The goal is to find the pressure at which the change in volume per atom for In3BP4 (P-43m) comes to -0.64 %, within 0.08 %. I ran PET-MAD-S 1.6 calculations in UPET at several settings. The calculations can only be done at 0.5, 1, 1.5 and 2 GPa. Any answer has to come from that set.

The first run, at 1.5 GPa, gives -1.74 %. That's too low, and from one run there's no telling which way to go, so the second run is at 2 GPa. It gives -2.29 %. A straight-line fit to the last two runs points to about 0.50 GPa. The nearest setting is 0.5 GPa, with a result of -0.60 %. This one is inside the tolerance, which ends the search.